This search determines which of 13 crystals that contain germanium reaches a density of 9.94 g/cm³ within 0.20 g/cm³. The density is obtained with r2SCAN in the unnamed plane-wave code, for one candidate per run. For guidance, the previously known mean atomic mass of each candidate is listed.

```
candidate           mean atomic mass (u)
Si4Ge3Sn4C5 (Pm)                      54
NiRu3SiGe (Pmn2_1)                    77
Zr3GeO8 (C222)                        40
TiWGe (R3m)                          101
SiGeO4 (P-3m1)                        27
ZrGeO3 (P4mm)                         42
Ca2GeO4 (I4/mmm)                      31
GeSe2 (C222_1)                        77
Si8Ge3Sn2C3 (P3m1)                    45
Si4GeSn3 (P2)                         68
GeS (WC type)                         52
ZnCo6GeC2 (P4/mmm)                    52
TaW3Si7Ge (Cm)                        83
```

The choice is guided by earlier results for crystals that contain germanium: in these, the density is mostly higher where the mean atomic mass is higher.

The first candidate is Si8Ge3Sn2C3. Its density is 4.02 g/cm³.

The value is too low. TiWGe, with its higher mean atomic mass of 101 u, is calculated next and yields 10.55 g/cm³.

Since the value exceeds the target, the search moves to a lower mean atomic mass. TaW3Si7Ge, at 83 u, gives 9.99 g/cm³.

The value lies within the tolerance around the target of 9.94 g/cm³, so this crystal is the one sought.